Among 14 crystals of space group R-3m that contain indium, one with a Young's modulus of 64 GPa within 8 GPa is the goal. We compute the Young's modulus candidate by candidate with PBEsol in VASP.

The table below collects the formation energy of every candidate, taken from earlier calculations.

| candidate | formation energy (eV/atom) |
|---|---|
| InAlN2 | −0.496 |
| Mg2GaIn3O8 | −2.020 |
| GaIn3H12 | 0.268 |
| YScIn2N4 | −0.900 |
| Ga3InCd2O8 | −1.678 |
| InAuS2 | −0.380 |
| InAuO2 | −1.036 |
| InSbTe2 | −0.171 |
| Li3In2 | −0.334 |
| InCuO2 | −1.189 |
| LiInS2 | −0.933 |
| LiInSe2 | −0.811 |
| AlInCu2O4 | −1.572 |
| InAgSe2 | −0.326 |

The search draws on a trend among crystals of space group R-3m that contain indium: in earlier results, those with a higher formation energy mostly show a lower Young's modulus.

First in line is Ga3InCd2O8, with a calculated Young's modulus of 146 GPa. Since the value is too high, the search moves to InAuO2, whose formation energy is higher at −1.036 eV/atom. Its result is 94 GPa. A straight line through the last two results puts the target at a formation energy of about −0.666 eV/atom. Of the candidates left, LiInSe2 comes nearest with −0.811 eV/atom, and it gives 74 GPa. The value lies above the target, and InAlN2, with a higher formation energy of −0.496 eV/atom, comes next. The calculation yields 334 GPa. The result for InAlN2 runs against the rule of thumb and moves away from the target. Since the formation energy is not the whole story, the search carries on. Since the value is too high, the search moves to GaIn3H12, whose formation energy is higher at 0.268 eV/atom. Its result is 52 GPa. The result falls short of the target. We turn to a crystal with a lower formation energy, InSbTe2 with −0.171 eV/atom, and obtain 58 GPa. This meets the target of 64 GPa, so this crystal is the one sought.